Goal: the share of F replaced by Cl at which the effective electron mass of Cs2PtF6 (Fm-3m) reaches 0.84 mₑ, within 0.06 mₑ. Calculations with PBEsol in the unnamed code answer this. At present, runs can be done only at 0, 16.7, 83.3 and 100 %.

Starting at 16.7 % gives 1.79 mₑ. The value is too high, but a single run cannot tell which way to move. At 100 % we get 0.83 mₑ. The result meets the target of 0.84 mₑ within tolerance, and the search is complete. Exactly 0.84 mₑ would follow at about 99.1 %, interpolating between the runs.